### Biaxial strain in the (001) plane needed for a chosen density in GeSnSeS (Pm)

At which biaxial strain in the (001) plane does the density of GeSnSeS (Pm) reach 5.272 g/cm³, within 0.020 g/cm³? Calculations with r2SCAN+rVV10 in the unnamed plane-wave code are used to find out. The available settings are limited to -1.5, 0, +1.5 and +3 %.

Run one is at 0 % and comes out at 5.162 g/cm³. The current value is too low. It is known that stretching a crystal usually lowers its density, so -1.5 % is the sensible next setting. It gives 5.276 g/cm³. This result is within tolerance, and the search is done.